# The share of Zn replaced by Mg at which Zn3CdTe4 (Pm) reaches a target lattice parameter b

Calculations with LDA in CP2K 2026.2 were used to find the share of Zn replaced by Mg at which Zn3CdTe4 (Pm) has a lattice parameter b of 4.55 Å, within 0.01 Å. The accessible settings are restricted to 0, 33.3, 66.7 and 100 %.

A first calculation at 33.3 % yielded 4.38 Å. The value was too low, but one run cannot show the direction. We therefore ran a second calculation at 66.7 % and obtained 4.46 Å. A further step in the same direction, to 100 %, gave 4.55 Å. This meets the tolerance. In total, the search required three runs.